The strain along [0001] under uniaxial stress at which the transverse strain of ScFeGe (P-62m) reaches -0.6 %, within 0.1 %, was determined by calculations with CHGNet 0.3.0 in the chgnet package. The settings at which runs are possible are limited to -1.6, -0.8, +0.8 and +1.6 %.

The search was started at +0.8 %, where -0.3 % was obtained. It is known that a crystal that is stretched in one direction usually shrinks across it. With the current value too high, the search was therefore moved to +1.6 %, where -0.6 % was found. This agrees with the target of -0.6 % within the tolerance. In total, two runs were made.